Finding the biaxial strain in the (100) plane at which In2TeS (Fmmm) reaches a target density

The question: at which biaxial strain in the (100) plane does the density of In2TeS (Fmmm) reach 5.236 g/cm³, within 0.020 g/cm³? We answer it with PET-MAD-S 1.6 calculations in UPET 0.3.1. The available settings are -2, -1, 0, +1 and +2 %. No other values can be run.

Starting at 0 % gives 5.389 g/cm³. The value so far is too high. Since stretching a crystal usually lowers its density, the next setting is +1 %. It gives 5.305 g/cm³.

Draw a straight line through the last two points. It hits the target near +1.8 %. The next run is at +2 % and gives 5.226 g/cm³. The result lies within the tolerance, so the search is over.

For reference, the full list of runs follows. They are in the order they were done.

```
strain (%),density (g/cm³)
0,5.389
1,5.305
2,5.226
```